At which pressure does NiCuTeSe (R3m) reach a volume per atom of 16.6 Å³, within 0.1 Å³? We answer that by running PET-MAD-S 1.6 calculations in UPET 0.3.1. We can only run it at 0, 4, 8 and 12 GPa, so those are the settings to pick from.

The first run, at 0 GPa, gives 17.9 Å³. So far the result is too high. The physics helps here: pressure lowers the volume per atom. Following that, we pick 8 GPa, which comes out at 16.6 Å³. This result meets the target within the tolerance, and with two runs made, we're finished.